# Picking out a crystal with the right minimum direct gap from crystals of space group P6_3/mmc

Which of these 12 crystals of space group P6_3/mmc has a minimum direct gap of 4.451 eV, to within 0.100 eV? To find out, we calculate the minimum direct gap for one candidate at a time, using HSE06 in VASP. Before these calculations, the crystal structures had been relaxed with r2SCAN. The table below lists the mean atomic mass of each candidate, which is already known:

| candidate | mean atomic mass (u) |
|---|---|
| LaN | 76.46 |
| SrCuSb | 90.98 |
| PbSe | 143.09 |
| LiO | 11.47 |
| SrAl2As2 | 58.29 |
| SnTe | 123.16 |
| SrO | 51.81 |
| YCuO2 | 46.11 |
| ScZn4AlO7 | 34.27 |
| ScInO3 | 41.55 |
| AlAuS2 | 72.02 |
| Li3Sb | 35.65 |

Let us use what is already known about crystals of space group P6_3/mmc. For these crystals, earlier results show that a higher mean atomic mass mostly comes with a smaller minimum direct gap, and this helps us decide which candidate to try. The first candidate is SrO. Its minimum direct gap comes out as 4.009 eV. Too low. So the next pick has a lower mean atomic mass. ScInO3, with 41.55 u, gives 3.941 eV. The result for ScInO3 moved away from the target, against the rule of thumb. So the mean atomic mass is not all that matters here. We continue the search. Since the value is too low, a crystal with a lower mean atomic mass is chosen next. This is Li3Sb, with 35.65 u, and it gives 2.506 eV. With Li3Sb, the value went the wrong way, even though the rule of thumb suggested otherwise. This shows that the mean atomic mass alone does not decide the result. The search goes on. Since the value is too low, a crystal with a lower mean atomic mass is chosen next. This is LiO, with 11.47 u, and it gives 4.382 eV. This falls within the tolerance, so the search is complete after four runs, and this crystal is our answer.